I looked for the biaxial strain in the (0001) plane that brings the volume per atom of CoNi5O6 (P-3m1) to 8.816 Å³, within 0.010 Å³, using AM05 in VASP and trying one setting after another. Bear in mind that the calculations can be set up at -1.2, 0, +1.2 and +2.4 % and at no other settings.

My starting point was 0 %, and the result there was 8.742 Å³. Since the value was too low and stretching a crystal usually gives it more volume, the sensible next step was +2.4 %. It gave 8.885 Å³. A straight line through the last two runs reaches the target at about +1.2 %, and the nearest setting available is +1.2 %, which gave 8.815 Å³. Since this lies within the tolerance, the search was complete after three runs.